Among 9 crystals of space group R3m that contain sulfur, a crystal is sought whose effective hole mass is 0.23 mₑ, to within 0.01 mₑ. For this purpose the effective hole mass is calculated candidate by candidate with LDA using SIESTA.

From earlier calculations, the minimum direct gap is known for each of the candidates. The table below gives these values.

```
candidate	minimum direct gap (eV)
Al4TeSe2S	1.34
ZnAlPS	2.19
Cd5Se2S3	0.69
ScSb3Te5S	0.38
Zn5Te2SeS2	0.35
GaInS2	0.90
Mg4CdSe2S3	2.23
MgHgS2	0.81
Zn2TeS	0.30
```

The choice is guided by a trend seen in earlier results for crystals of space group R3m that contain sulfur: among them, a larger minimum direct gap mostly goes with a larger effective hole mass. For the first candidate, ZnAlPS, the calculation gives 0.36 mₑ. To lower the result, a crystal with a smaller minimum direct gap is required, and Al4TeSe2S, with 1.34 eV, is selected. It gives 0.30 mₑ. A straight line through the last two results places the target at a minimum direct gap of about 0.35 eV. Of the candidates left, Zn5Te2SeS2 comes nearest, with 0.35 eV, and it gives 0.23 mₑ. With this, the crystal that was sought has been found.